At what strain along [100] under uniaxial stress is the transverse strain of GaAlAs2 (Cm) equal to -0.255 %, within 0.060 %? We settle this with CHGNet 0.3.0 calculations in the chgnet package. Keep in mind that the runs are limited to -1.5, -0.75, +0.75 and +1.5 %.

Starting at -0.75 %, we obtain 0.312 %.

The current value is too high. From physics, a crystal that is stretched in one direction usually shrinks across it, so the search moves on to +0.75 %. The result is -0.276 %. This lands close enough to -0.255 %, and we stop.